We want to know the biaxial strain in the (001) plane at which Al8SbAs7 (Pm) has a volume per atom of 24.65 Å³, to within 0.05 Å³. The runs below were done with PET-OMat-S in UPET 0.3.1. Results can be looked up for the settings -1, 0, +1 and +2 %, but not for any intermediate setting.

The search begins with a run at 0 %. The result is 24.31 Å³.

The value so far is too low. Since stretching a crystal usually gives it more volume, the next run moves to +2 %, which gives 24.92 Å³.

Drawing a straight line through the last two results, we expect the target at about +1.1 %. The run at +1 %, the nearest setting we can use, gives 24.62 Å³.

This is within the tolerance, so the search stops here.